The question was at which biaxial strain in its plane the band gap of GeSnSe2 (single layer) reached 0.880 eV, within 0.020 eV. We answered it with LDA calculations in GPAW. The available settings were 0, +1.5, +3 and +4.5 %. No others could be used.

The first run was at 0 %. It gave 0.646 eV. The first run sat at the edge of the available settings, and its value came out too low. That left one side to search. +3 % came next and gave 0.980 eV. We drew a straight line through the last two results. It hit the target near +2.1 %. We ran the closest setting, +1.5 %, and got 0.870 eV. That met the tolerance. The search was over after three runs.